# Share of Ag replaced by Au as a control on the shear modulus of Ag (fcc)

For Ag (fcc), the question is which share of Ag replaced by Au yields a shear modulus of 31.6 GPa within 0.7 GPa. Calculations with LDA, carried out in Quantum ESPRESSO, provide the answer. No settings other than 0, 25, 50, 75 and 100 % were considered in the runs.

Starting at 100 %, the result is 24.5 GPa. Starting from an end setting, the search obtained a value below the target, so only settings on the opposite side remain under consideration. Of these, 50 % is taken next and gives 37.4 GPa.

From a linear estimate based on the last two runs, the target should lie near 72 %. A run at the nearest available setting, 75 %, gives 31.7 GPa. This meets the target of 31.6 GPa within the tolerance, which concludes the search after three runs.